Which biaxial strain in the (001) plane brings the volume per atom of Al4GaIn2P7 (Imm2) to 22.07 Å³, within 0.02 Å³? Calculations with PBE in VASP can answer this. Runs are possible at -1, -0.5, 0, +0.5 and +1 % and at no other settings.

At 0 %, the calculation gives 22.29 Å³. Because stretching a crystal usually gives it more volume, and the current value is too high, the appropriate next step is -1 %. The run there gives 22.06 Å³. This agrees with 22.07 Å³ within the tolerance, so no further runs are needed. For reference, interpolation between the calculated points puts the exact value of 22.07 Å³ at roughly -0.957 %.